**Determination of the share of S replaced by Te at which TaS2 (single layer) attains a target mean nearest-neighbour distance**

The question addressed was at which share of S replaced by Te the mean nearest-neighbour distance of TaS2 (single layer) attains 2.627 Å, within 0.008 Å. It was answered by PET-OMat-S calculations performed with UPET 0.3.1. For this search, computations are limited to the settings 0, 25, 62.5, 75 and 100 %.

The starting point was 62.5 %, for which 2.606 Å was found. The first value lies below the target. To establish which way to proceed, a second run was carried out at 100 %. The result was 2.817 Å.

The runs at 62.5 % and 100 % lie on either side of the target. Accordingly, 75 % was tried next, yielding 2.627 Å. The target of 2.627 Å is thus met within the tolerance, and the search is ended after three runs.